The question was which of 12 crystals that contain niobium has a density of states near the Fermi level of 0.12 states/eV per atom, within 0.03 states/eV per atom. We calculated the density of states near the Fermi level for one candidate at a time with r2SCAN in GPAW.

From earlier calculations we had the following values of volume per atom for the candidates.

```json
[
  {"candidate": "Ta2NbWC4 (P-6m2)", "volume per atom (Å³)": 11.213},
  {"candidate": "TiNbMoN3 (Amm2)", "volume per atom (Å³)": 10.161},
  {"candidate": "NbMoN2 (P6_3/mmc)", "volume per atom (Å³)": 10.402},
  {"candidate": "HfTiNb2Si4 (Pm)", "volume per atom (Å³)": 15.609},
  {"candidate": "Nb2WMo2 (R-3m)", "volume per atom (Å³)": 16.576},
  {"candidate": "NbWSi3Ge (Cm)", "volume per atom (Å³)": 14.431},
  {"candidate": "Nb3Al2Mo3 (Pmm2)", "volume per atom (Å³)": 16.223},
  {"candidate": "NbW2Mo2 (Cm)", "volume per atom (Å³)": 16.183},
  {"candidate": "Nb3AlPtMo3 (R3)", "volume per atom (Å³)": 16.302},
  {"candidate": "NbW2Mo (P2/m)", "volume per atom (Å³)": 16.310},
  {"candidate": "Ta3Nb3Zn4 (Amm2)", "volume per atom (Å³)": 16.403},
  {"candidate": "HfNbPb2O6 (Fm-3m)", "volume per atom (Å³)": 13.712}
]
```

The choice followed earlier results for crystals that contain niobium, in which a larger volume per atom was mostly accompanied by a higher density of states near the Fermi level.

The search began with NbW2Mo2. Its density of states near the Fermi level was 0.44 states/eV per atom.

This was too high, so a crystal with a smaller volume per atom came next: HfNbPb2O6, whose volume per atom is 13.712 Å³. It gave 0.43 states/eV per atom.

Too high. The next candidate, Ta2NbWC4, had a smaller volume per atom of 11.213 Å³ and came out at 0.62 states/eV per atom.

For Ta2NbWC4, the value moved away from the target, which showed that the volume per atom was not the only factor. We carried on with the search. Since the result was too high, we chose TiNbMoN3, with a smaller volume per atom (10.161 Å³). Its result was 0.10 states/eV per atom.

So this was the crystal in question, found after four runs.